The question was at which biaxial strain in the (111) plane the mean nearest-neighbour distance of GaAs (zinc blende) reaches 2.4077 Å, to within 0.0030 Å. I've tried to answer it with bond-order calculations in LAMMPS 22 Jul 2025. The set-up only allows runs at -4.5, -3, -1.5 and 0 %, so I can't check any intermediate values.

Starting at 0 %, I obtained 2.4526 Å. So far the value had come out too high. As stretching a crystal usually moves its atoms apart, the sensible next step was -1.5 %, and that run gave 2.4302 Å.

A linear estimate from the last two points puts the target at roughly -3.0 %, so the next run was at -3 %, the closest available setting, giving 2.4090 Å. That falls within the tolerance, so no further runs were needed.

In case it's useful, here is the full set of runs, in the order they were done.

```
strain (%)	mean nearest-neighbour distance (Å)
0	2.4526
-1.5	2.4302
-3	2.4090
```